Using PET-OMat-S in UPET, we search for the pressure that gives Nb3Ru2N5 (R-3m) a volume per atom of 10.282 Å³, within 0.020 Å³. The choice is limited to 0, 3, 6, 9 and 12 GPa, because runs were possible only at these settings.

The search begins at 3 GPa, and the result there is 10.376 Å³. Up to this point the value was too high. It is known that pressure lowers the volume per atom, so the search moved to 6 GPa and obtained 10.271 Å³.

This meets the target within the tolerance, which ended the search. By interpolation between the runs, exactly 10.282 Å³ corresponds to about 5.69 GPa.